We seek the biaxial strain in its plane for which the calculated minimum direct gap of AlPN2 (single layer) equals 1.874 eV within 0.020 eV. All runs use PBE in GPAW 26.7.0. Calculations are available only at the following settings: -0.8, 0, +0.8 and +1.6 %.

The search starts at 0 %. The result there is 2.165 eV.

This is too high. One run does not show which direction to take, so a second run is made at +0.8 %, giving 2.019 eV.

A straight line through the last two runs reaches the target at about +1.59 %. The nearest available setting is +1.6 %, which gives 1.881 eV.

Since this value is within the tolerance, no further run is needed. In total, the search took three runs.

In order of execution, the runs described above are as follows.

```
strain (%)  minimum direct gap (eV)
0                             2.165
0.8                           2.019
1.6                           1.881
```